We search 8 crystals of four elements for a maximum zone-centre phonon frequency without LO shift of 253.8 cm⁻¹, allowing a tolerance of 10.0 cm⁻¹. Each candidate is treated individually with UPET 0.3.1 at the PET-OMat-S level.

Previously calculated values of the mean nearest-neighbour distance are available for all candidates and are reported in the table that follows.

| candidate | structure | mean nearest-neighbour distance (Å) |
|---|---|---|
| AlGa3Sb2As2 | P3m1 | 2.55 |
| ZrTi2CN2 | P3m1 | 2.18 |
| RbBa2PCl2 | P-6m2 | 3.27 |
| MnFeCoPd | P4mm | 2.53 |
| CdHgSeS | R3m | 2.61 |
| NaEuInHg | P4/nmm | 3.31 |
| Hf3Ti2CrN6 | Pm | 2.15 |
| Li2Cu2SnS4 | I-42m | 2.42 |

Among crystals of four elements, previous calculations indicate that a larger mean nearest-neighbour distance generally accompanies a lower maximum zone-centre phonon frequency without LO shift, and the selection is made accordingly.

For the first candidate, AlGa3Sb2As2, the calculation yields 342.9 cm⁻¹.

The value lies above the target. The next candidate, RbBa2PCl2, has a larger mean nearest-neighbour distance of 3.27 Å and gives 252.6 cm⁻¹.

This identifies the crystal sought, and no further candidates need to be examined.